Search over biaxial strain in the (0001) plane for a target minimum direct gap of LiNbO2 (P6_3/mmc)

This section finds the biaxial strain in the (0001) plane giving LiNbO2 (P6_3/mmc) a minimum direct gap of 1.579 eV, within 0.010 eV, using LDA calculations in Quantum ESPRESSO 7.5. Calculations are available only at -1.5, -0.75, 0, +0.75 and +1.5 %.

A first calculation at -1.5 % gives 1.791 eV. After the first run, at a boundary setting, the value exceeded the target. The search continues on the one remaining side with 0 %, which yields 1.678 eV. From the last two points, a straight line predicts the target at about +1.31 %. Running at +1.5 %, the nearest available value, gives 1.583 eV. The result matches 1.579 eV within the tolerance. The search ends after three runs.

All runs, in chronological order:

```
strain (%)	minimum direct gap (eV)
-1.5	1.791
0	1.678
1.5	1.583
```